## Which biaxial strain in the (001) plane brings the mean nearest-neighbour distance of SnO2 (rutile) to its target value

At what biaxial strain in the (001) plane does the mean nearest-neighbour distance of SnO2 (rutile) come to 2.0507 Å, within 0.0020 Å? To answer this, we ran calculations with PBEsol in VASP at a sequence of settings. The set of settings we were able to run comprises -2.4, -1.6, -0.8 and 0 % and nothing else.

At -2.4 %, the first calculation returned 2.0218 Å.

Since stretching a crystal usually moves its atoms apart, and the value found so far was too low, the search shifted to -1.6 %, where the result was 2.0363 Å.

A linear estimate from the latest two points places the target at roughly -0.81 %, and the run at the nearest setting, -0.8 %, returned 2.0515 Å.

This lies within the tolerance, so the search ended here after three runs.

To close this part of the report, the table below sets out each run in the order in which it was made.

| strain (%) | mean nearest-neighbour distance (Å) |
|---|---|
| -2.4 | 2.0218 |
| -1.6 | 2.0363 |
| -0.8 | 2.0515 |